Using VASP with PBEsol, we look for the share of S replaced by Te at which the mean nearest-neighbour distance of Mg2SeS (R-3m) comes to 2.82 Å, to within 0.01 Å. Runs are possible only at 0, 25, 50, 75 and 100 %.

The search begins at 75 %, with a result of 2.77 Å.

That is too low, and one run does not show which way to go, so a second run follows at 100 %. It gives 2.81 Å. This falls within the tolerance, so the search for 2.82 Å ends with two runs.